For ZnSe (wurtzite), the strain along [0001] under uniaxial stress is sought at which the band gap equals 1.272 eV to within 0.006 eV. The runs are done with PBEsol in Quantum ESPRESSO. The available settings are limited to -0.5, 0, +0.5 and +1 %.

A first calculation at 0 % yields 1.284 eV. Too high, but the direction is not yet known, so the next run is at −0.5 %. It gives 1.311 eV. Because the last change moved away from the target, the next run goes to +0.5 % and yields 1.256 eV. No available setting meets the target of 1.272 eV. The results for the neighbouring settings 0 % and +0.5 % bracket it, but both lie outside the tolerance. 0 % comes closest, at 1.284 eV. A straight line between the two results crosses the target near +0.21 %.